At which thickness of a film with (11-20) faces does the work function of Nb2WCN2 (P3m1) reach 4.296 eV, within 0.006 eV? You answer this with r2SCAN calculations in the unnamed code. The crystal structures were relaxed with PBE before these calculations. Only the settings 4.4, 5.9, 7.4 and 8.8 Å are available for runs.

Run one uses 4.4 Å and returns 4.049 eV. The first value is too low, and the setting behind it already lies at the edge of the range. The remaining candidates all lie on one side, and 7.4 Å comes next. It yields 4.281 eV.

The result approaches the target without reaching it, so 8.8 Å comes next and gives 4.297 eV. This lies within the tolerance, so the search stops.